The share of S replaced by Se at which SnS2 (Fd-3m) reaches the target mean nearest-neighbour distance

The aim is to find the share of S replaced by Se at which SnS2 (Fd-3m) has a mean nearest-neighbour distance of 2.71 Å, to within 0.01 Å. Each run uses mBEEF in VASP. Results can be obtained at 0, 25, 62.5, 87.5 and 100 %, but not at intermediate settings.

At 87.5 %, the starting point, the result is 2.67 Å. The result lies below the target. To learn which way to move, a second run is made at 100 %. It gives 2.72 Å. With the target at 2.71 Å, the result falls within the tolerance. The search therefore stops. For exactly 2.71 Å, interpolation between the runs suggests a setting of about 97.5 %.